## A search over the biaxial strain in the (100) plane for the volume per atom of Sb2Se3 (Pnma)

The target is a volume per atom of 27.182 Å³ for Sb2Se3 (Pnma), with a tolerance of 0.030 Å³, and the setting to be varied is the biaxial strain in the (100) plane. The calculations are done with HSE06+D3 in VASP. Runs can be carried out only at -3, -2, -1 and 0 %, so the answer has to be found among these settings.

The first calculation, at 0 %, gives 27.594 Å³. Stretching a crystal usually gives it more volume, as is known from physics. With the current value too high, this fixes the side on which the next setting lies, and −2 % was therefore run. Its result was 27.177 Å³. This is close enough to the target to end the search, which took two runs in total.